**Finding the biaxial strain in the (001) plane that gives WMoSi4 (P4/nmm) a set volume per atom**

We want the biaxial strain in the (001) plane at which the volume per atom of WMoSi4 (P4/nmm) reaches 13.85 Å³, within 0.03 Å³. SevenNet-l3i5 calculations in SevenNet 0.13.0 answer this. We restrict the search to the settings we can compute, which are -1, 0, +1 and +2 %.

The search starts at 0 %, with a result of 13.64 Å³. Physics points the way here: stretching a crystal usually gives it more volume. With the value too low, we pick +2 %. The result is 14.09 Å³.

The linear estimate from the last two runs is about +0.9 %. The nearest setting we can use is +1 %. The result is 13.86 Å³. This meets the target of 13.85 Å³. The search ends.